Take Zn6SeS5 (P-4m2). We change its share of S replaced by Te until the bulk modulus is 62.9 GPa, within 0.6 GPa. The calculations are PET-OMAD-S, done in UPET. The catch is that runs exist for 40, 60, 80 and 100 % and for nothing in between.

The first run is at 80 %. It gives 54.6 GPa. The result is too low. We need a second point to see the trend. At 40 % we get 62.8 GPa. That result falls inside the tolerance. The search ends here, with two runs in total.